The question is at which strain along [010] under uniaxial stress the transverse strain of CsGaS2 (C2/c) equals 0.21 %, to within 0.03 %. It is answered by PET-OMat-S calculations carried out in UPET. Runs are available only at the following settings: -1, -0.5, +0.5 and +1 %.

First run: setting −1 %, result 0.29 %.
As a crystal that is stretched in one direction usually shrinks across it, a value that is too high indicates on which side to continue. The next run uses −0.5 % and yields 0.15 %.
Since the target of 0.21 % lies between the results for the adjacent settings −1 % and −0.5 %, and neither is within the tolerance, the search stops here. Best result: −0.5 %, with 0.15 %. The straight line joining both results crosses the target at roughly −0.71 %.